For Mg2Zn3O5 (Imm2), we look for the biaxial strain in the (010) plane that brings the density to 4.532 g/cm³, within 0.005 g/cm³. Each run uses rigid-ion Morse in LAMMPS. We can only run calculations at -1, -0.5, 0, +0.5 and +1 %, so those are the settings we have to work with.

We start at 0 % and get 4.556 g/cm³. Right now we are too high. Here the physics helps: stretching a crystal usually lowers its density. That points us to +1 %, which gives 4.509 g/cm³. The linear estimate from the last two runs puts the target at about +0.51 %. So we go to +0.5 %, the nearest setting we have, which gives 4.533 g/cm³. We are within the tolerance now, so we can stop. In total it takes three runs.